Calculations with PBE in Quantum ESPRESSO are used to find the thickness of a film with (010) faces at which TaNbAl6 (C2/m) has a density of states near the Fermi level of 0.44 states/eV per atom, within 0.02 states/eV per atom. The set of permitted settings is limited to 3.9, 5.8, 7.7 and 9.6 Å.

The search starts at 3.9 Å, where the result is 0.91 states/eV per atom.

With the first run at an end of the range and its value too high, only one direction is left to explore. The workflow continues with 5.8 Å: 0.69 states/eV per atom.

The direction was right, the step too small. Continuing to 9.6 Å gives 0.45 states/eV per atom.

The target of 0.44 states/eV per atom is met within the tolerance after three runs.